## Finding a target surface energy among films that contain tin

Task: which of 13 films that contain tin has a surface energy of 0.602 J/m², within 0.040 J/m²? We calculate the surface energy with MACE-MPA-0 in MACE 0.3.16, one candidate at a time.

Earlier calculations give the mean nearest-neighbour distance of each candidate. The table lists them.

```
candidate,crystal structure,film,mean nearest-neighbour distance (Å)
MnNi2Sn(110),Heusler,8.6 Å,2.5537
CoSn(10-10),P6/mmm,10.7 Å,2.5489
RhSn(001),P2_13,7.6 Å,2.6738
CaZrCu2Sn2(11-20),R3m,4.5 Å,2.6877
Sn4PbSe5(100),I4/mmm,6.5 Å,2.8733
Ni2CuSn(001),Cmcm,4.3 Å,2.5267
Ge3Sn2Te4Se(11-20),R3m,4.3 Å,2.7795
Cu3Sn(100),Pmmn,8.5 Å,2.6531
CuAuSn2(001),Pnnm,8.8 Å,2.6960
MgSnO2(010),P2_1/m,3.6 Å,2.0242
GeSn2C(11-20),R3m,5.9 Å,2.1951
PtSn4(001),Ccce,9.8 Å,2.7208
GeSnTeSe(11-20),R3m,10.5 Å,2.7218
```

This rule holds for films that contain tin in earlier results: if the mean nearest-neighbour distance is larger, the surface energy is mostly lower. It guides the search.

Candidate 1 is Cu3Sn(100). We get a surface energy of 0.802 J/m². The value is above the target. So the next crystal should have a larger mean nearest-neighbour distance. Ge3Sn2Te4Se(11-20) has 2.7795 Å, and it gives 0.155 J/m². From the last two points, a straight line suggests a mean nearest-neighbour distance near 2.6922 Å. We take CuAuSn2(001), which has 2.6960 Å. The result is 0.622 J/m². So this crystal is the one we wanted. We stop.